**Determination of the biaxial strain in the (100) plane at which CaMgF4 (P4/mmm) attains a specified in-plane stress**

The aim is an in-plane stress of -3.051 GPa (tolerance 0.300 GPa) for CaMgF4 (P4/mmm), to be reached by adjusting the biaxial strain in the (100) plane. All runs are carried out with UPET at the PET-OMat-S level. Runs are limited to the following settings: -2, -1, +1 and +2 %.

A first calculation is made at +2 %, with the result 2.744 GPa. Because more stretching needs more tensile stress, a value that is too high indicates on which side the search should continue. Accordingly, -1 % is tried next, and -1.530 GPa is obtained. A straight line through the last two runs reaches the target at about -2.1 %. The nearest available setting, -2 %, gives -3.202 GPa. With this result inside the tolerance, the search is complete after three runs.